Search over thickness of a film with (11-20) faces for a chosen mean nearest-neighbour distance of WSiC2 (R3m)

Goal: find the thickness of a film with (11-20) faces that brings the mean nearest-neighbour distance of WSiC2 (R3m) to 1.888 Å, give or take 0.001 Å. Method: PBE, code: GPAW. Calculations can be done at 4.7, 6.2, 7.8 and 9.3 Å, and at no other setting.

A first calculation at 7.8 Å yields 1.900 Å. That is too high, and a single run does not tell us which way to go, so we make a second run at 9.3 Å. It gives 1.908 Å. The last step went the wrong way, so we go to the other side, to 6.2 Å. It gives 1.888 Å. The result lies within the tolerance, and we stop the search at this point.

For reference, here are all the runs from this entry, in the order they were done.

| thickness (Å) | mean nearest-neighbour distance (Å) |
|---|---|
| 7.8 | 1.900 |
| 9.3 | 1.908 |
| 6.2 | 1.888 |